I now ask what pressure brings the maximum zone-centre phonon frequency without LO shift of Sr2ZrTiO6 (P4/mmm) to 900.00 cm⁻¹, allowing a tolerance of 5.00 cm⁻¹. To find out, I carried out a series of PET-OMat-S calculations in UPET. Calculations are available only at the following settings: 0, 5, 10 and 15 GPa.

I started the search at 5 GPa, where the value comes out as 832.73 cm⁻¹.

Being below the target, this result calls for a second run to establish the direction. At 15 GPa I obtain 897.18 cm⁻¹.

This lies within the tolerance of the target, so I end the search here, after two runs.